In this section, the pressure was sought at which the mean nearest-neighbour distance of Zn3SeS2 (P3m1) reached 2.3599 Å to within 0.0030 Å. The runs were made with SevenNet-0 in SevenNet. No settings other than 0, 1.5, 3 and 6 GPa could be used for the runs.

The first run, at 6 GPa, gave 2.3177 Å. Because pressure usually brings the atoms closer together, and the value up to this point was too low, 3 GPa was taken as the next setting. It yielded 2.3447 Å. A straight line through the last two runs reached the target at about 1.3 GPa. The nearest available setting was 1.5 GPa, which gave 2.3600 Å. Since the value was within the tolerance, the search concluded, having required three runs in all.